Using GPAW 26.7.0 with PBEsol, we searched for the biaxial strain in the (001) plane that brought the volume per atom of TiPtGe (half-Heusler) to 17.19 Å³, within a tolerance of 0.02 Å³. Only the settings -0.8, 0, +0.8 and +1.6 % were available for the calculations.

We started at 0 % and obtained 17.29 Å³. It is known that stretching a crystal usually gives it more volume. As the current value was too high, -0.8 % was tried next and yielded 17.19 Å³. The target of 17.19 Å³ was thus met within the tolerance, and no further runs were made.